Here we search among 14 crystals that contain selenium for a mean nearest-neighbour distance of 2.36 Å. A result within 0.02 Å counts as a match. We calculate the candidates one after another with r2SCAN in the unnamed code.

The table below lists the mean atomic mass of each candidate, which is already known:

```
candidate	structure	mean atomic mass (u)
Cu3Se2S	Cmcm	63.4
MgHgTeSe	R3m	107.9
ZnAu2GeTe2Se2	P1	118.1
NbBiSe4	Cmmm	103.0
Mg4CdTe4Se	R-3m	79.9
InAgHg2Se4	Cm	117.5
ZnBe2CdSe4	Cm	64.0
In2Cu2SeS3	C2	66.5
BaZrSe3	Pnma	93.1
Pb2SeS	P4/mmm	131.4
Nb5Se4	I4/m	86.7
CdSe	NiAs type	95.7
Zr2Se3S	P2_1	75.2
La2Mn2Se2O3	I4/mmm	66.0
```

Let us use what is already known about crystals that contain selenium. For these crystals, earlier results show that a higher mean atomic mass mostly comes with a larger mean nearest-neighbour distance, and this helps us decide which candidate to try.

To begin, we calculate InAgHg2Se4 and obtain a mean nearest-neighbour distance of 2.62 Å. To bring the value down, a crystal with a lower mean atomic mass is needed. BaZrSe3, with a mean atomic mass of 93.1 u, gives 2.79 Å. The result for BaZrSe3 does not follow the rule of thumb and moves away from the target. So we should not rely on the mean atomic mass alone. The search continues. Since the value exceeds the target, the next candidate should have a lower mean atomic mass. The calculation for Cu3Se2S, whose mean atomic mass is 63.4 u, gives 2.30 Å. A straight line through the last two results puts the target at a mean atomic mass of about 67.0 u. Of the candidates left, In2Cu2SeS3 comes nearest, with 66.5 u, and it gives 2.37 Å. This lies close enough to 2.36 Å, so the search ends with this crystal after four runs.